### A target band gap among crystals with the zinc-blende structure

Aim: among 8 crystals with the zinc-blende structure, find one with a band gap of 1.488 eV, within 0.070 eV. Candidates are calculated one by one with HSE06 in PySCF. Relaxation of the structures was done first, with LDA.

The mean atomic mass of each candidate is already known and is listed below.

| candidate | mean atomic mass (u) |
|---|---|
| SiGe | 50.36 |
| LiF | 12.97 |
| InP | 72.90 |
| InN | 64.41 |
| AlP | 28.98 |
| BP | 20.89 |
| InSb | 118.29 |
| AlAs | 50.95 |

In earlier results for crystals with the zinc-blende structure, the band gap was mostly smaller where the mean atomic mass was higher. This rule, limited to crystals with the zinc-blende structure, informs the selection.

The search starts with AlP, whose band gap comes out at 2.321 eV. Above the target, so the search moves to a higher mean atomic mass. AlAs, with 50.95 u, gives 2.087 eV. Joining the last two points with a straight line gives a mean atomic mass near 107.19 u. InSb, with 118.29 u, is nearest among the rest and gives 0.393 eV. On a linear estimate the target needs a mean atomic mass of about 74.76 u. Among the remaining candidates, InP is closest at 72.90 u. Its result is 1.457 eV. This crystal is the one sought. The search is complete after four runs.